Goal: a density of 9.06 g/cm³ (within 0.01 g/cm³) for Ru2SiGe (P2_1), reached by changing the strain along [010] under uniaxial stress. Calculations were done with MACE-MPA-0 in MACE. Runs were only possible at -1.6, -0.8, 0, +0.8 and +1.6 %.

The first run, at 0 %, gave 9.01 g/cm³. Because stretching a crystal usually lowers its density and the last result was too low, the next setting followed directly: -0.8 %. Its run gave 9.04 g/cm³.

From a linear estimate through the last two runs, the target lay at about -1.33 %. We ran the nearest available setting, -1.6 %, and got 9.06 g/cm³. The value was within the tolerance, so we stopped after three runs.